Among 8 crystals that contain tin, the aim is to find one with an estimated Vickers hardness of 3.3 GPa, within 0.4 GPa, by calculating the estimated Vickers hardness with PET-MAD-S 1.6 in UPET for one candidate after another.

Listed below is the volume per atom of each candidate, taken from earlier calculations.

| candidate | structure | volume per atom (Å³) |
|---|---|---|
| SiSnC | P3m1 | 17.30 |
| Si2GeSn2 | R3m | 26.46 |
| SiGeSn2 | P3m1 | 28.18 |
| SiGe3Sn2 | Cmc2_1 | 26.07 |
| SiSn5 | P-3m1 | 32.73 |
| Ge5SnN8 | I-4 | 11.88 |
| Si2Ge2SnC | P3m1 | 19.45 |
| Ge3Sn3N8 | Imm2 | 11.58 |

Among crystals that contain tin, a larger volume per atom has mostly gone with a lower estimated Vickers hardness in earlier results, and this guides the search. The search starts with SiSnC, which gives 9.8 GPa. Too high a result calls for a larger volume per atom, and Si2GeSn2, with 26.46 Å³, gives 4.5 GPa. On a straight line through the two latest results, the target lies near a volume per atom of 28.53 Å³. Among the remaining candidates, SiGeSn2 (28.18 Å³) is closest and yields 4.3 GPa. Since the result is too high, the next candidate has a larger volume per atom. This is SiSn5, at 32.73 Å³, and it gives 3.3 GPa. The crystal thus meets the target within the tolerance, and the search ended.